I looked for the pressure at which SnSiO4 (P2_1/c) has a mean nearest-neighbour distance of 1.8128 Å, within 0.0007 Å. The runs used PBEsol in VASP 6.6.1. Keep in mind that the settings are limited to 0, 2.5, 5 and 7.5 GPa.

I began with a run at 0 GPa. It came out at 1.8221 Å. The value is too high. From physics, pressure usually brings the atoms closer together. So the next run uses 5 GPa. The result is 1.8125 Å. This lies within the tolerance of the target. The search took two runs.